**Finding the pressure that gives Ba2HfTiO6 (P4/mmm) a chosen lattice parameter c**

Here we search for one setting. What pressure brings the lattice parameter c of Ba2HfTiO6 (P4/mmm) to 4.092 Å? We accept any result within 0.004 Å. The runs use Quantum ESPRESSO 7.5 with PBEsol. Runs are possible at 0, 3, 6 and 12 GPa, and at no other setting.

First try: 12 GPa. This gives 4.010 Å. So far the value is too low. Since pressure usually shortens the lattice parameters, the search moves to 3 GPa. That run gives 4.069 Å. A linear estimate from the last two runs puts the target near −0.5 GPa. We take the closest setting we have, 0 GPa. The result is 4.092 Å. That is within the tolerance, so the search ends.